**Solution: picking one of the films that contain niobium with a set work function**

Using PBE in Quantum ESPRESSO, candidates among 15 films that contain niobium are calculated one by one until one has a work function within 0.05 eV of 4.53 eV.

The mean nearest-neighbour distance of each candidate is known from earlier calculations:

| candidate | crystal structure | film | mean nearest-neighbour distance (Å) |
|---|---|---|---|
| Hf3Nb2C5(001) | – | 12 Å, Nb at the surface | 2.1933 |
| Nb4PBr(110) | P4mm | 7.1 Å | 2.5967 |
| NbMoCN(11-20) | P6_3mc | 5.9 Å | 2.0704 |
| Ta5NbC6(010) | C2/m | 14.3 Å | 2.1872 |
| Nb2MoCN2(11-20) | P-6m2 | 4.4 Å | 2.0877 |
| NbN(11-20) | NiAs type | 10.4 Å | 2.1344 |
| Zr2Ti2NbN5(100) | C2/m | 18.2 Å | 2.1135 |
| NbW3(111) | – | 7 Å, Nb at the surface | 2.6608 |
| Nb2VCN2(001) | I4/mmm | 20.0 Å | 2.0887 |
| Nb6C5(110) | C2/m | 4.5 Å | 2.0751 |
| NbPd3(100) | I4/mmm | 3.9 Å | 2.6398 |
| Nb3Te4(0001) | P6_3/m | 7.3 Å | 2.7273 |
| Ta3Nb2C5(001) | – | 11 Å, Nb at the surface | 2.1897 |
| NbW(010) | Cmmm | 4.6 Å | 2.6838 |
| NbAl3Pt2(110) | Pmc2_1 | 3.7 Å | 2.5451 |

Among films that contain niobium, a larger mean nearest-neighbour distance has mostly gone with a larger work function in earlier results, so the search uses this as a guide.

Candidate one, NbAl3Pt2(110), has a work function of 4.11 eV. The result lies below the target, so NbW(010), whose mean nearest-neighbour distance is larger at 2.6838 Å, is tried. It gives 4.55 eV. That matches the target of 4.53 eV, and the search stops after two runs.